At what number of layers does the band gap of MoS2 (R3m) come to 1.481 eV, within a tolerance of 0.050 eV? Calculations with HSE06@PBE in GPAW 26.7.0 are used to find out. The crystal structures used here had been relaxed beforehand with PBE+D3(BJ). Calculations for this entry are available only at 1, 2, 3 and 4 layers.

The search begins at 2 layers, where the result is 1.764 eV. The result is above what is sought. To learn which way the setting should change, a second calculation is done at 1 layer, which gives 2.444 eV. This went the wrong way. At 4 layers, on the other side, the result is 1.387 eV. Since the target falls between the values found at 2 layers and at 4 layers, 3 layers is tried next. It gives 1.511 eV. With this the result falls inside the tolerance, so no further runs are needed.